## Tuning the band gap of TiSnPb2O6 (Fm-3m) through the biaxial strain in the (001) plane

Using the unnamed code with r2SCAN0, we search for the biaxial strain in the (001) plane at which the band gap of TiSnPb2O6 (Fm-3m) equals 5.28 eV to within 0.01 eV. The crystal structures used here had been relaxed beforehand with PBEsol. Only the following settings can be computed: -2.25, -1.5, -0.75 and 0 %.

The first run, at 0 %, gives 5.32 eV.

Too high at the first, end-of-range setting. That leaves settings on one side only. The next, -0.75 %, gives 5.28 eV.

The result is within the tolerance of the target value, so no further runs are needed. In total the search took two runs.